We run Quantum ESPRESSO 7.5 with PBE at several values of the thickness of a hydrogen-capped film with (110) faces until the band gap of SiC (zinc blende) lies within 0.04 eV of 1.67 eV. The setup permits runs at 6.2, 9.3, 12.4 and 15.5 Å. No intermediate or further settings enter the calculation.

Starting at 12.4 Å, we find 1.83 eV. The result exceeds the target. We test 15.5 Å to learn which way the value moves and get 1.70 eV. The result meets the target of 1.67 eV within the tolerance, so the search stops here.